One of 9 crystals that contain yttrium with an electronic permittivity of 9.415, within a tolerance of 0.200, is sought. The candidates are calculated in turn with r2SCAN+D3(BJ)-ATM, using the unnamed code. The crystal structures had been relaxed beforehand with r2SCAN.

The band gap of each candidate is known from earlier calculations and is listed in the table below.

| candidate | band gap (eV) |
|---|---|
| Y2O3 (P-3m1) | 4.69 |
| Li2YSbSe4 (P2/m) | 1.37 |
| La2YCu3O6 (C2/m) | 2.80 |
| Li2YSbTe4 (P2/m) | 1.12 |
| LuYO3 (C2/m) | 4.73 |
| YNbO4 (C2/m) | 3.84 |
| YScSi2O7 (C2) | 5.29 |
| YCuO2 (R-3m) | 2.91 |
| Li2YSbTe2Se2 (P2/m) | 0.89 |

Earlier results for crystals that contain yttrium show that those with a larger band gap mostly have a lower electronic permittivity. This is used to guide the choice of candidates. For the first candidate, YCuO2, the calculation gives 4.637. This result is too low, so a crystal with a smaller band gap is taken next: Li2YSbTe2Se2, with a band gap of 0.89 eV. It gives 9.495. This crystal is therefore the one that was sought, and the search ends.